## Density of TiTaSi2Ge2 (F222) as a function of biaxial strain in the (001) plane, and where it meets the target

At what biaxial strain in the (001) plane does the density of TiTaSi2Ge2 (F222) come to 8.38 g/cm³, within 0.02 g/cm³? The runs below, done with LDA in VASP, answer this. I should say that runs are possible at -1.6, -0.8, 0, +0.8 and +1.6 % and at nothing in between.

Starting at −0.8 %, the result was 8.28 g/cm³.
The value so far is too low. Since stretching a crystal usually lowers its density, the next setting belongs on the side that corrects this, so I tried −1.6 %, which gives 8.38 g/cm³.
With 8.38 g/cm³ at −1.6 %, the target is met. In all, this took two runs.